# Finding the biaxial strain in the (001) plane that gives TaNbN2 (Imm2) the wanted volume per atom

Calculations with UPET at the PET-MAD-S 1.6 level are employed to determine the biaxial strain in the (001) plane at which the volume per atom of TaNbN2 (Imm2) equals 11.098 Å³ within 0.020 Å³. In practice this question can only be addressed at 0, +0.8, +1.6 and +2.4 %, since these are the only settings at which runs are possible.

The search begins at +0.8 %, where the result is 10.950 Å³.

The result so far was too low, and since stretching a crystal usually gives it more volume, the next run used +1.6 %, which gave 11.085 Å³.

Since this meets the target of 11.098 Å³ within the tolerance, the search ended here, having required two runs in all.